**Identifying a crystal with a specified density among crystals of space group I4/mmm that contain silver**

Which of 10 crystals of space group I4/mmm that contain silver has a density of 4.60 g/cm³, to within 0.30 g/cm³? To answer this, candidates are calculated one after another with PBEsol, using VASP.

For all candidates the mean atomic mass is available in advance. The values are as follows.

```
candidate    mean atomic mass (u)
Al12NiAgRh2                    44
Ag4I2O                        100
BaAg2S2                        83
TiAg3                          93
Ag3Au5                        164
Ag                            108
Al3Ag                          47
Ag2PtH4                        59
AgRu3                         103
SrAl2Ag2                       71
```

Within crystals of space group I4/mmm that contain silver, earlier results suggest that the density is mostly higher where the mean atomic mass is higher. The candidates are chosen with this in mind. The first candidate is AgRu3, whose density comes out as 12.17 g/cm³. Since the value exceeds the target, the next candidate was chosen with a lower mean atomic mass. This is Al12NiAgRh2, at 44 u, and the result was 4.82 g/cm³. This crystal meets the requirement, and the search is accordingly closed.